# Tuning the minimum optical phonon frequency of AlS (P6_3/mmc) by pressure

The question for AlS (P6_3/mmc) is which pressure puts its minimum optical phonon frequency at 45 cm⁻¹, allowing 1 cm⁻¹ either way. We find out with rVV10 calculations in Quantum ESPRESSO. Only the settings 0, 1.5, 3 and 6 GPa were available for the calculations.

Our first run is at 0 GPa, and it comes out at 29 cm⁻¹. Because the starting setting was already at the edge of the range, a result that is too low leaves the search with only one direction to move in. Trying 1.5 GPa next gives 38 cm⁻¹.

A straight line through the last two runs reaches the target at about 2.7 GPa. The nearest available setting is 3 GPa, which gives 45 cm⁻¹. That is close enough to the target of 45 cm⁻¹, and the search stops after three runs.